Which of 14 films that contain gallium has an ionisation energy of 5.59 eV, within 0.10 eV? The ionisation energy is calculated for one candidate at a time with WC in GPAW 26.7.0. Before these calculations, the structures were relaxed with PBEsol.

Earlier calculations provide the band gap for every candidate, as shown below.

```
candidate           crystal structure                    film  band gap (eV)
YGa2InN4(010)                       –  12 Å, Y at the surface           0.76
Ga2HgSe2(010)                       –  9 Å, Se at the surface           0.81
GaCl2(001)                       Pnna                   4.7 Å           4.17
AlGaInP3(11-20)                  P3m1                   4.0 Å           1.98
AlGaO3(11-20)                     R3c                   9.8 Å           2.28
GaInBiSb(11-20)                   R3m                   9.1 Å           0.43
AlGaPN(11-20)                    P3m1                   6.9 Å           1.54
GaPO4(100)                        I-4                   7.4 Å           3.23
Ga10Hg5Te4Se6(010)                  –  9 Å, Te at the surface           0.51
LiGaO2(11-20)                    R-3m                   4.4 Å           2.04
Al2GaP3(11-20)                   P3m1                   3.9 Å           2.06
GaIn2As2P(010)                     Cm                   8.3 Å           1.22
Al2GaIn2P5(010)                    Cm                   4.0 Å           1.99
Ga2InP3(010)                     Imm2                   5.9 Å           0.18
```

Among films that contain gallium, a larger band gap has mostly gone with a higher ionisation energy in earlier results. The choice of candidates follows this rule.

Ga10Hg5Te4Se6(010) is taken first and gives 4.72 eV. Too low, so the search turns to a larger band gap, choosing GaIn2As2P(010) (1.22 eV), which gives 4.99 eV. From the last two results, a linear estimate gives a band gap of about 2.80 eV. The closest candidate left is GaPO4(100) (3.23 eV), which gives 8.59 eV. A straight line through the last two results puts the target at a band gap of about 1.55 eV. Of those left, AlGaPN(11-20) comes nearest (1.54 eV) and gives 5.24 eV. The last two results, joined by a straight line, point to a band gap near 1.72 eV. Among those left, AlGaInP3(11-20) at 1.98 eV is closest, and it gives 5.64 eV. The search ends here, as this crystal fulfils the requirement.